Target density in crystals that contain molybdenum

Task: find which of 11 crystals that contain molybdenum has a density of 7.18 g/cm³, within 0.30 g/cm³. Density calculated one candidate at a time with optB88-vdW in VASP 6.6.1. Mean atomic mass is available for every candidate:

\begin{tabular}{lr}
\hline
candidate & mean atomic mass (u) \\
\hline
HfMoN2 (P312) & 76 \\
Mo3B2C (Amm2) & 54 \\
Ti3Al4Mo3 (Amm2) & 54 \\
NbMo3 (Cmmm) & 95 \\
MoB2 (P6/mmm) & 39 \\
NbMo (CsCl type) & 94 \\
NbMoB4 (Immm) & 39 \\
WMoC (Pca2\_1) & 97 \\
WMo (CsCl type) & 140 \\
MoO2 (R3m) & 43 \\
Ti3Mo5 (Im-3m) & 78 \\
\hline
\end{tabular}

Previous results for crystals that contain molybdenum: higher mean atomic mass, mostly higher density. Used to order the candidates. First candidate: WMoC. Density: 12.79 g/cm³. Above target. The next candidate, MoB2, has a lower mean atomic mass of 39 u and returns 7.32 g/cm³. That meets the target of 7.18 g/cm³, so this crystal is the one looked for. Stopped after two runs.